We search 14 films that contain silicon for a work function of 3.450 eV, within 0.050 eV, calculating one candidate after another with PBE as implemented in the unnamed code. For reference, the following table lists the mean nearest-neighbour distance of each candidate, taken from earlier calculations.

| candidate | crystal structure | film | mean nearest-neighbour distance (Å) |
|---|---|---|---|
| TaSi2(0001) | – | 11 Å, Ta at the surface | 2.59 |
| MnAlNiSi(110) | F-43m | 4.0 Å | 2.42 |
| PtSi(010) | Pnma | 5.5 Å | 2.40 |
| LuMnCoSi2(100) | I-4m2 | 3.9 Å | 2.41 |
| WMoSi4(100) | Cmmm | 11.4 Å | 2.56 |
| CoNiSi2(110) | Pmm2 | 4.4 Å | 2.30 |
| TiSi(010) | Cmmm | 4.2 Å | 2.63 |
| TaPtWSi2Ge(100) | – | 8 Å, Pt at the surface | 2.64 |
| ZrWSi2(010) | Pmc2_1 | 15.0 Å | 2.53 |
| Si2GeC(100) | Pmn2_1 | 5.0 Å | 2.00 |
| SiGe2Pb(11-20) | R3m | 10.6 Å | 2.51 |
| TiNbSiGe(010) | Cm | 3.6 Å | 2.56 |
| Co2PtSi6(001) | Immm | 5.8 Å | 2.30 |
| Ti5Cu2Si3(010) | – | 9 Å, Cu at the surface | 2.47 |

Earlier work on films that contain silicon suggests a helpful rule for them: where the mean nearest-neighbour distance is larger, the work function is mostly smaller. This guides the choice.

We begin with Si2GeC(100), whose work function comes out as 4.978 eV. With the result above the target, we try ZrWSi2(010), whose mean nearest-neighbour distance of 2.53 Å is larger. Its result is 3.464 eV. This is the crystal we were looking for, so the search stops here.